# Finding the share of F replaced by O that gives AgBF5 (P4/n) a chosen lattice parameter c

The aim is to find the share of F replaced by O at which AgBF5 (P4/n) has a lattice parameter c of 3.9901 Å, within 0.0050 Å. Method: HSE12s in the unnamed code. Runs are possible only at the following settings: 0, 2.5, 5 and 10 %.

First run: 10 %, result 3.9151 Å. Starting at the extreme setting left a value that is too low. Every remaining setting lies on one side. The next run uses 5 % and gives 3.9655 Å. A straight line through the two latest runs points to about 2.6 %. The run at 2.5 %, closest to it, gives 3.9913 Å. This meets the target of 3.9901 Å within the tolerance, and the search ends after three runs.